This search looks for the biaxial strain in the (001) plane at which the volume per atom of LaPbB12 (P4/mmm) comes to 10.483 Å³, within 0.040 Å³. Each run uses PBEsol in VASP. Only the values -2, -1, 0, +1 and +2 % can be sampled in the calculations.

The starting point is 0 %. It gives 10.312 Å³. The value so far is too low. We know that stretching a crystal usually gives it more volume. The next run therefore used +1 %. It gave 10.502 Å³. This result lies close enough to the target of 10.483 Å³. The search stops after two runs.